Candidates: 10 crystals of space group Amm2. Target Young's modulus: 392.7 GPa, within 8.0 GPa. Method: MACE-MPA-0 in MACE 0.3.16, one candidate at a time.

Earlier calculations supply the volume per atom for each candidate. The table below gives them.

| candidate | volume per atom (Å³) |
|---|---|
| Fe3Ni2Re3 | 12.60 |
| Cs2Y2Hg2Se5S | 32.31 |
| Pd3Pt2RuSi3 | 14.42 |
| LiGaNi3Cu3 | 11.72 |
| Ni2Cu3Ag | 12.62 |
| Ta3W2N5 | 10.42 |
| Ga2In2SbP3 | 25.79 |
| BaSrRu2O6 | 13.19 |
| SnPbBiSbCl2O4 | 19.91 |
| Li4Co3MoP4 | 14.06 |

For crystals of space group Amm2, volume per atom and Young's modulus tend to move in opposite directions. Earlier results show a larger volume per atom mostly paired with a lower Young's modulus. This steers the choice.

The search starts with SnPbBiSbCl2O4. The result is 40.3 GPa. That is too low. The next candidate has a smaller volume per atom: Ta3W2N5, at 10.42 Å³. It gives 398.0 GPa. The result matches 392.7 GPa. This crystal is the answer.